Setting the mean nearest-neighbour distance of GeSnSe2 (Pmc2_1) through the number of layers

The mean nearest-neighbour distance of GeSnSe2 (Pmc2_1) is to be brought to 2.634 Å, within 0.001 Å. The required number of layers is found by runs with rev-vdW-DF2, done in VASP. The runs are limited to 1, 2, 3 and 4 layers.

The starting point is 1 layer. There, 2.625 Å is found. Too low a value was returned by the first run. That run had been made at an extreme setting. For this reason the remaining candidates all lie on one side, and 3 layers is taken next. The result is 2.640 Å. Between 1 layer and 3 layers, the target is crossed. Next, 2 layers is chosen. The result is 2.634 Å. This is within the tolerance, and the search ends.